Using RPBE in VASP, we calculate the pressure of La (diamond) at several settings of the volume per atom, looking for the one that gives -2.0 GPa within 0.2 GPa. Runs are available at 35.451, 36.993, 40.075, 41.617 and 43.158 Å³ and at no other settings.

To begin, we try 35.451 Å³. The result is 3.8 GPa. The result is too high, and a smaller volume means a higher pressure. Following that, we choose 36.993 Å³ for the next run and obtain 1.6 GPa. A linear estimate from the last two runs points to about 39.5 Å³. The nearest setting available is 40.075 Å³, and there the result is -1.3 GPa.

We moved in the right direction, just not far enough. At 43.158 Å³ we get -2.7 GPa. A straight line through the last two runs reaches the target at about 41.6 Å³. The nearest available setting is 41.617 Å³, which gives -2.1 GPa. That is within the tolerance, and no further runs are needed.